# Tuning the maximum atomic spin moment of NaMo2O4 (I4_1/amd) by pressure

To find the pressure that gives NaMo2O4 (I4_1/amd) a maximum atomic spin moment of 0.74 μB (within 0.02 μB), we ran a series of LDA calculations in VASP 6.6.1. Before these calculations, all structures had been relaxed with PBEsol. Only the settings 0, 3, 6 and 9 GPa can be used here, so any value in between has to be judged from these runs.

At 0 GPa, the result is 0.97 μB. Starting from an extreme setting, the first result was too high. Settings on that side are exhausted by definition, so we move inward to 3 GPa. The result there is 0.83 μB. A linear estimate from the last two runs puts the target near 4.9 GPa. We run at 6 GPa, the closest available setting, and get 0.73 μB. This is acceptably close to the target of 0.74 μB, so the search is complete.